**In search of the right biaxial strain in the (001) plane: the density of NaF (rock salt)**

At which biaxial strain in the (001) plane does the density of NaF (rock salt) come to 2.724 g/cm³, within 0.007 g/cm³? I tried to answer this with PBEsol calculations in SIESTA. The settings available to me were limited to -1.6, -0.8, 0, +0.8 and +1.6 %.

The first calculation, at 0 %, comes out at 2.779 g/cm³. So far the value was too high. It is well established that stretching a crystal usually lowers its density, so the next setting to try was +0.8 %, and it gave 2.743 g/cm³.

Right direction, not far enough. The next run, at +1.6 %, gives 2.708 g/cm³. No available setting meets the target of 2.724 g/cm³ within the tolerance. It sits between the results for +0.8 % and +1.6 %, which are neighbours, and the nearer one is +1.6 % at 2.708 g/cm³. Interpolating linearly between the two puts the target at about +1.23 %.